**The effective hole mass as a selection criterion for crystals that contain tellurium**

Target: an effective hole mass of 0.199 mₑ, within 0.030 mₑ, among 11 crystals that contain tellurium. Method: PBE+D3(BJ) in the unnamed plane-wave code, one candidate per run. For each candidate, the table lists the minimum direct gap obtained in earlier calculations.

```
candidate,structure,minimum direct gap (eV)
InBi2SbTe4S2,Pm,0.550
Ga3In3TeSe5,Cm,0.433
Al6TeSe2S3,Cm,1.441
GaInTeSe,Cm,0.306
WTeS,Cm,1.362
LaBiTe2O,P4/nmm,0.779
In3TeSeS,Cm,0.393
W2TeSe3,P3m1,1.195
Ga3In3Te4Se2,Cm,0.402
Al4TeSe2S,P3m1,1.354
MoTeSe,P-6m2,0.670
```

The choice of candidates is guided by a trend seen in earlier results for crystals that contain tellurium: where the minimum direct gap is larger, the effective hole mass is mostly larger as well.

The first run is for Al4TeSe2S and gives 0.312 mₑ. Because the last result exceeds the target, W2TeSe3 is taken next for its smaller minimum direct gap of 1.195 eV. Its result is 0.956 mₑ. This runs against the rule of thumb: the result for W2TeSe3 lies further from the target. The minimum direct gap is therefore not the only thing that matters, and the search proceeds. Since the value is too high, the next crystal should have a smaller minimum direct gap. The choice is GaInTeSe, at 0.306 eV, and it yields 0.151 mₑ. A linear estimate from the last two results places the target near a minimum direct gap of 0.359 eV. The closest remaining candidate is In3TeSeS, with 0.393 eV, which yields 0.220 mₑ. That is within the tolerance, so this is the crystal the search was meant to find.